For HgSnPb2Te4 (P4/mmm), the mean nearest-neighbour distance depends on the biaxial strain in the (110) plane. This search finds the biaxial strain in the (110) plane that gives a mean nearest-neighbour distance of 3.1494 Å, within 0.0010 Å. The calculations are done with PET-MAD-S 1.6 in UPET. Only the settings 0, +1.5, +3 and +4.5 % are available for runs.

Run one uses 0 %. It yields 3.1770 Å. With +3 %, the second run gives 3.1612 Å. It is chosen because the first run, made at the end of the range, gave a value that is too high. Only one side of the range was left to search. A straight line through the last two runs reaches the target at about +5.2 %. The nearest available setting is +4.5 %. The run at +4.5 % gives 3.1492 Å. This value lies within the tolerance. The search is complete after three runs.